There are 8 candidates, all films that contain chlorine. The goal is an ionisation energy of 5.000 eV, with a tolerance of 0.060 eV. Calculations use PBE+D3(BJ) in SIESTA, one crystal at a time. Earlier calculations give the mean nearest-neighbour distance of each candidate:

| candidate | crystal structure | film | mean nearest-neighbour distance (Å) |
|---|---|---|---|
| Ag2BrCl(11-20) | R-3m | 5.9 Å | 2.77 |
| LiCl(001) | rock salt | 12.7 Å | 2.50 |
| KCl(110) | – | 8 Å, K at the surface | 3.25 |
| K3BrCl2(001) | Immm | 6.9 Å | 3.17 |
| CsGeBr2Cl(010) | Cm | 16.0 Å | 2.77 |
| KNa2Cl3(110) | – | 8 Å, Na at the surface | 3.06 |
| RbLaCl4(11-20) | R-3m | 10.2 Å | 2.88 |
| Rb2KCl3(110) | – | 8 Å, Rb at the surface | 3.31 |

The choice is guided by earlier results for films that contain chlorine. There, a larger mean nearest-neighbour distance usually means a lower ionisation energy. First up: KCl(110), with a calculated ionisation energy of 5.280 eV. The result exceeds the target. So the search moves to a larger mean nearest-neighbour distance, picking Rb2KCl3(110) (3.31 Å). The result is 5.015 eV. Rb2KCl3(110) meets the target with 5.015 eV. The search took two runs.